Goal: find the biaxial strain in the (0001) plane at which the density of MoN (P6_3/mmc) reaches 9.42 g/cm³, within 0.02 g/cm³. Calculations with PBEsol in the unnamed code answer this. We can run at -0.8, 0, +0.8 and +1.6 %, nothing in between.

Starting at 0 %: 9.31 g/cm³. Current result too low, and stretching a crystal usually lowers its density, so the search moves to -0.8 %. Result: 9.42 g/cm³. The search ends with this run, as the result lies within the tolerance.